The aim is to find the biaxial strain in the (0001) plane at which Ru4SiGe3 (R3) has a volume per atom of 14.01 Å³, within 0.04 Å³. Each run is a PET-OMat-S+D3(BJ) calculation in UPET 0.3.1. A run can be set up at -2, -1, 0, +1 and +2 %, but not at any other setting.

A first run at 0 % gives 13.81 Å³. So far the result is too low. It is known that stretching a crystal usually gives it more volume. This points to +2 % as the next setting, which gives 14.19 Å³.

A straight line through the last two runs reaches the target at about +1.1 %. The nearest available setting is +1 %, which gives 14.00 Å³. That lies within the tolerance around the target of 14.01 Å³. The search stops here.